### Which of the crystals of space group P-4m2 has the effective hole mass I need

This page records a search among 8 crystals of space group P-4m2 for an effective hole mass of 0.295 mₑ (tolerance 0.050 mₑ). Calculations were done one by one with WC in SIESTA. Structure relaxation was done earlier with PBEsol, and I kept those structures here. From earlier calculations I have the band gap for every candidate:

\begin{tabular}{lr}
\hline
candidate & band gap (eV) \\
\hline
ScNbO4 & 1.78 \\
LuNbO4 & 1.32 \\
YTaO4 & 2.28 \\
GaAlP2 & 1.37 \\
LaNbO4 & 1.31 \\
GaInP2 & 1.05 \\
AlIn5P6 & 1.00 \\
Al2AsP & 1.09 \\
\hline
\end{tabular}

For crystals of space group P-4m2, earlier results point to a pattern: a larger band gap usually comes with a larger effective hole mass. That is what I went by here. For LuNbO4, the first one I calculated, the effective hole mass is 1.429 mₑ. Since the result is above the target, I picked Al2AsP, with a smaller band gap of 1.09 eV. Its result is 0.280 mₑ. That is close enough to 0.295 mₑ, so the search ends with this crystal.